At what biaxial strain in its plane does NbWS4 (single layer) have a density of states near the Fermi level of 0.87 states/eV per atom, to within 0.01 states/eV per atom? I find out with calculations in tblite, using GFN1-xTB. I can only run calculations at the following settings: 0, +0.8, +1.6 and +2.4 %.

The run at 0 % comes first and gives 0.80 states/eV per atom. The first run used a setting at one end of the available range, and its result was too low. Only the settings on one side of it are left, so I run +0.8 % next. It gives 0.83 states/eV per atom. A linear estimate from the last two runs puts the target near +1.87 %. I run at +1.6 %, the closest available setting, and get 0.87 states/eV per atom. With this value inside the tolerance, the search is complete after three runs.

All runs mentioned above appear in the following table in the order of their making.

| strain (%) | DOS within 0.2 eV of the Fermi level (states/eV per atom) |
|---|---|
| 0 | 0.80 |
| 0.8 | 0.83 |
| 1.6 | 0.87 |